Runs with PBEsol in VASP were used to locate the thickness of a film with (100) faces at which the ionisation energy of GeO2 (rutile) equals 8.453 eV to within 0.010 eV. We can run the calculations at 4.4, 6.6, 8.9 and 11.1 Å and at no other setting.

The first run, at 4.4 Å, gives 8.607 eV. The first result, taken at the outermost setting, exceeded the target. The search can only move one way from there, so 8.9 Å followed, giving 8.454 eV. That is within the tolerance, so the search stops here.